The question was which of 9 bismuth-doped crystals has a change in volume per atom of 1.212 %, within 0.200 %. The change in volume per atom was calculated with r2SCAN+rVV10 in the unnamed plane-wave code, for one candidate at a time. Earlier calculations have already provided the distance to the site's neighbours of every candidate. These values are listed here:

```json
[
  {"candidate": "Li2TiF6", "crystal structure": "P4_2/mnm", "defect": "Bi-doped, cell of 36 atoms", "mean distance to neighbours (Å)": 2.12},
  {"candidate": "SrSnB2O6", "crystal structure": "R-3", "defect": "Bi-doped, cell of 40 atoms", "mean distance to neighbours (Å)": 2.21},
  {"candidate": "CuSiO3", "crystal structure": "Pmma", "defect": "Bi-doped, cell of 30 atoms", "mean distance to neighbours (Å)": 2.08},
  {"candidate": "Si", "crystal structure": "Cmcm", "defect": "Bi-doped, cell of 60 atoms", "mean distance to neighbours (Å)": 2.66},
  {"candidate": "WMoSe2S2", "crystal structure": "P3m1", "defect": "Bi-doped, cell of 36 atoms", "mean distance to neighbours (Å)": 2.87},
  {"candidate": "Hf2Te3Se", "crystal structure": "P3m1", "defect": "Bi-doped, cell of 24 atoms", "mean distance to neighbours (Å)": 3.16},
  {"candidate": "TaAs", "crystal structure": "I4_1md", "defect": "Bi-doped, cell of 36 atoms", "mean distance to neighbours (Å)": 2.74},
  {"candidate": "V2H", "crystal structure": "C2/m", "defect": "Bi-doped, cell of 36 atoms", "mean distance to neighbours (Å)": 2.73},
  {"candidate": "GeSe2", "crystal structure": "I-42d", "defect": "Bi-doped, cell of 48 atoms", "mean distance to neighbours (Å)": 2.72}
]
```

Earlier results for bismuth-doped crystals show that those with a larger distance to the site's neighbours mostly have a smaller change in volume per atom, and this was used to guide the choice of candidates.

The first calculation was done for Bi-doped GeSe2 and gave a change in volume per atom of 0.512 %.

Too low, so the search moved to a smaller distance to the site's neighbours, choosing Bi-doped Si at 2.66 Å. It gave 1.073 %.

This lies within the tolerance, and the search was stopped after two runs, with this crystal as the result.